Picking out one of the crystals that contain nitrogen by its density

Using PBE in VASP 6.6.1, we calculate the density of 14 crystals that contain nitrogen one at a time until one reaches 9.6 g/cm³, within 0.4 g/cm³. We already know the mean atomic mass of every candidate, as the table shows.

| candidate | structure | mean atomic mass (u) |
|---|---|---|
| MoN | WC type | 54.98 |
| Zr3Hf2N5 | R-3m | 70.07 |
| ScB3N4 | P-43m | 16.68 |
| V2GaN | P6_3/mmc | 46.40 |
| Sc4InN5 | I4/mmm | 36.47 |
| TaNbCN | Pmn2_1 | 74.97 |
| B2PN | P4/mmm | 16.65 |
| YSc4B2N7 | Cm | 27.74 |
| Hf2WMoN4 | P-6m2 | 86.60 |
| Al2GaN3 | Pm | 27.62 |
| Zr2HfCN2 | Immm | 66.83 |
| HfCuN2 | P3m1 | 67.51 |
| Hf2CN | P-3m1 | 95.75 |
| Sc2Al2InN5 | C2/m | 32.87 |

The choice follows a trend seen in earlier results for crystals that contain nitrogen. Those with a higher mean atomic mass mostly have a higher density.

First we calculate Zr2HfCN2, which gives a density of 9.0 g/cm³.

Too low. A higher mean atomic mass should help, so we try Zr3Hf2N5 (70.07 u) and get 9.7 g/cm³.

That value matches the target, 9.6 g/cm³, and the search ends after two runs.